At what strain along [010] under uniaxial stress does the mean nearest-neighbour distance of Nb8C3N5 (Amm2) come to 2.2351 Å, within 0.0008 Å? To answer this, we ran calculations with PBEsol in Quantum ESPRESSO 7.5 at a sequence of settings. Our runs are restricted to 0, +0.75, +1.5 and +2.25 %, which means any answer must come from among these points.

The first run, at 0 %, gave 2.2191 Å.

The value obtained so far was too low, and since stretching a crystal usually moves its atoms apart, the search moved to +1.5 %, which gave 2.2294 Å.

The last two runs, joined by a straight line, point to about +2.33 %. At +2.25 %, the nearest setting we could use, the calculation gave 2.2348 Å.

Since this is within the tolerance, the search was complete.